## Selecting from crystals of space group Imm2 by maximum zone-centre phonon frequency without LO shift

Here the question is which of 13 crystals of space group Imm2 reaches a maximum zone-centre phonon frequency without LO shift of 415.0 cm⁻¹, within 50.0 cm⁻¹. The candidates are calculated with CHGNet 0.3.0 in the chgnet package, one at a time. The following table shows the mean nearest-neighbour distance of the candidates, as found in earlier calculations.

| candidate | mean nearest-neighbour distance (Å) |
|---|---|
| AlGa2As3 | 2.478 |
| Si5Ge | 2.376 |
| BaSrPdO3 | 2.245 |
| K4ZrCO6 | 1.978 |
| In2Te3 | 2.806 |
| K4HfCO6 | 1.966 |
| In2S3 | 2.467 |
| BaSrMgO3 | 2.257 |
| BaSrCdO3 | 2.329 |
| Al3As2P | 2.409 |
| Mg3Te2Se | 2.675 |
| In2Se3 | 2.606 |
| BaSrZnO3 | 2.248 |

The choice is guided by earlier results for crystals of space group Imm2. In these, a larger mean nearest-neighbour distance mostly comes with a lower maximum zone-centre phonon frequency without LO shift.

The first candidate is K4ZrCO6, with a maximum zone-centre phonon frequency without LO shift of 1366.8 cm⁻¹. Too high. AlGa2As3, with a larger mean nearest-neighbour distance of 2.478 Å, comes next. It yields 206.7 cm⁻¹. A straight line through the last two results puts the target at a mean nearest-neighbour distance of about 2.388 Å. Of the remaining candidates, Si5Ge comes nearest, with 2.376 Å, and gives 387.9 cm⁻¹. That is close enough to 415.0 cm⁻¹, and the search ends with this crystal.